Target: volume per atom of 15.4 Å³, tolerance 0.6 Å³. Candidates: 10 crystals that contain antimony. Method: LDA. Program: CP2K. Calculations are made one candidate at a time.

Candidates and their known mean atomic mass:

```
candidate            mean atomic mass (u)
BiSbP2O8 (Pm)                       43.39
BiSbTe2Se (C2/m)                   132.98
B2SbAs (R3m)                        54.58
Ga5Sb4As (R3m)                      91.06
Ge3Sb2Te3Se3 (C2/m)                 98.28
AlGa2InSb4 (Pm)                     96.04
Zn3Sb2 (P4_2/nmc)                   87.93
BiSbBr (Cm)                        136.88
GaSb (zinc blende)                  95.74
ZrTiCo2Sb2 (P-4m2)                  83.41
```

The choice is guided by earlier results for crystals that contain antimony: in these, the volume per atom is mostly larger where the mean atomic mass is higher. The first candidate is Ga5Sb4As. Its volume per atom is 26.7 Å³. Above target. Selecting a lower mean atomic mass: BiSbP2O8, mean atomic mass 43.39 u, result 13.0 Å³. Assuming a linear relation between the last two points gives 51.74 u. The remaining candidate closest to this in mean atomic mass is B2SbAs (54.58 u). Its value is 15.4 Å³. The value lies within the tolerance around the target of 15.4 Å³, so this crystal is the one sought.